This page records a search for the strain along [0001] under uniaxial stress at which the density of TiNi9Mo2 (R3m) comes to 9.017 g/cm³, with a tolerance of 0.004 g/cm³. All runs use PET-OMat-S in UPET. We can run calculations at -1, -0.5, 0, +0.5 and +1 % and at no other settings.

We start at 0 %, which gives 8.997 g/cm³.
The current value is too low. It is known that stretching a crystal usually lowers its density, so -1 % is the sensible next step. The run at -1 % gives 9.038 g/cm³.
From a straight line through the last two runs, the target should lie near -0.49 %. A run at -0.5 %, the nearest setting on offer, gives 9.018 g/cm³.
This meets the target of 9.017 g/cm³ within the tolerance, so no further runs are needed.